# Searching crystals that contain magnesium for a target elastic constant C11

We look among 14 crystals that contain magnesium for an elastic constant C11 of 162.9 GPa within 6.0 GPa, calculating one candidate after another with rigid-ion Morse in LAMMPS.

Each candidate's volume per atom, taken from earlier calculations, is listed below.

```
candidate   structure  volume per atom (Å³)
Mg4TiSnO8       F-43m                  11.2
Ca3MgO4        P4/mmm                  12.8
Mg2ZrSiO6          R3                  10.5
MgCo7O8          P3m1                  12.0
MgZn4O5           I-4                  11.7
MgSc4ZnO8       F-43m                  11.9
Mg4ZnO5          R-3m                   9.4
MgO            P6_3mc                  12.1
Mg2ScAl3O8       R-3m                  10.1
Mg2Ge3O8       P6_3mc                  10.4
MgZn6O7           R3m                  11.7
Mg2Zn3O5          R3m                  11.8
Mg3SiO5        P4/nmm                  10.7
Mg5Zn2O7         R-3m                   9.4
```

In earlier results for crystals that contain magnesium, volumes per atom and elastic constants C11 mostly move in opposite directions, a larger volume per atom going with a lower elastic constant C11. This guides the choice.

Start with MgZn4O5: 182.8 GPa. Above the target, so a larger volume per atom is needed: MgCo7O8, at 12.0 Å³, gives 170.2 GPa. Linear estimate from the last two results: volume per atom about 12.2 Å³. Closest remaining: MgO at 12.1 Å³, result 165.8 GPa. This is the crystal sought. The search took three runs.